This page records a search among 9 crystals of two elements for a density of 5.75 g/cm³ (tolerance 0.50 g/cm³). Each candidate was calculated individually with vdW-DF-cx as implemented in SIESTA. The table below lists the mean atomic mass of each candidate, which is already known.

| candidate | structure | mean atomic mass (u) |
|---|---|---|
| ZrSi | Pnma | 60 |
| MnAu2 | I4/mmm | 150 |
| Fe3Pd | Cu3Au type | 68 |
| TaSe2 | P6_3/mmc | 113 |
| ZnBe5 | P6/mmm | 18 |
| NbW | Cmmm | 138 |
| MnS | R-3m | 43 |
| GeS2 | P4_2/nmc | 46 |
| CoPt3 | Cu3Au type | 161 |

Within crystals of two elements, the mean atomic mass and the density have mostly risen together in earlier results, those with a higher mean atomic mass having a higher density. The next candidate is chosen accordingly.

Starting with Fe3Pd, the result is 9.17 g/cm³. The value lies above the target. MnS, whose mean atomic mass is lower at 43 u, is therefore calculated next and gives 4.47 g/cm³. The last two results define a straight line. It reaches the target at a mean atomic mass of about 50 u. Among those left, GeS2 is closest, at 46 u, and gives 3.48 g/cm³. With GeS2, the result departed from the target despite the rule of thumb. Other factors besides the mean atomic mass evidently play a part, and the search goes on. The next candidate is ZrSi, selected for its higher mean atomic mass of 60 u, since the previous value was too low. Its result is 5.66 g/cm³. This crystal meets the target within the tolerance and is the one sought.